Search across 12 crystals of space group C2/m. Target band gap: 0.606 eV ± 0.060 eV. Each candidate is run with HSE06 in VASP. Before this step, each structure was relaxed with r2SCAN+D3(BJ). Mean atomic mass is already known for all candidates:

| candidate | mean atomic mass (u) |
|---|---|
| As2Te3 | 106.5 |
| Bi6Te7Se2 | 153.7 |
| As2S3 | 49.2 |
| BiSbS3 | 85.4 |
| HfSnSeS3 | 78.7 |
| Ga6Te7Se2 | 98.0 |
| Sb2Se3 | 96.1 |
| Pt3SnSe8 | 111.3 |
| HfSeS | 96.5 |
| Pt3SnTe8 | 143.7 |
| As2Se3 | 77.4 |
| InSbSe3 | 94.7 |

For crystals of space group C2/m, a higher mean atomic mass has mostly gone with a smaller band gap in earlier results. That trend steers the selection. First candidate: As2Te3. Band gap: 0.712 eV. This is too high, so a crystal with a higher mean atomic mass comes next: Pt3SnSe8, whose mean atomic mass is 111.3 u. It gives 0.633 eV. This crystal meets the target within tolerance. The search stops here.